# Search among crystals that contain copper for a wanted elastic constant C13

Which of 10 crystals that contain copper has an elastic constant C13 of 42.41 GPa, within 4.00 GPa? To answer this, the elastic constant C13 was calculated for one candidate at a time with PET-OMat-S in UPET. Each candidate's volume per atom has been obtained in earlier calculations. The values are summarised in the following table.

```
candidate   structure  volume per atom (Å³)
CuAuI2            R3m                  31.2
TiAlNiCu         P4mm                  13.3
CoCuAg           P3m1                  13.6
Al6CuIrMo        I4mm                  17.3
MnGaCu2Te4        I-4                  27.9
MgCuSbBr       P4/mmm                  23.3
In2NiCu2Pd      P-6m2                  15.7
AlCuIrRu         P4mm                  13.5
AlCu5AgSn         R3m                  14.5
CuCl         wurtzite                  19.7
```

Since, for crystals that contain copper, a larger volume per atom has mostly been found together with a lower elastic constant C13, this trend served as a guide for the choice. The search opens with AlCu5AgSn, whose elastic constant C13 comes out at 79.24 GPa. Too high. A crystal with a larger volume per atom is chosen, CuCl (19.7 Å³), and gives 43.28 GPa. Because this result lies within the tolerance, this crystal is the one sought, identified after two runs.